# Finding the pressure that gives Zn3AlInO6 (R3m) a chosen band gap

The aim here is a band gap of 0.917 eV for Zn3AlInO6 (R3m), to within 0.050 eV, by adjusting the pressure. Each trial is a calculation with mBJ in VASP. Before these calculations, each structure was relaxed with another method, PBEsol. It helps to keep in mind that the calculations cover just 0, 3, 6 and 9 GPa, and nothing beyond these settings.

The first run, at 0 GPa, gives 1.551 eV.

The first run already used a setting at one end of the available range, and its result came out too high. That leaves only settings on one side to try, so the next run uses 3 GPa. It gives 1.282 eV.

The last two points, joined by a straight line, suggest about 7.1 GPa. So the next run is at 6 GPa, the nearest setting, with a result of 0.927 eV.

That result lies within the tolerance, and the search ends here, after three runs.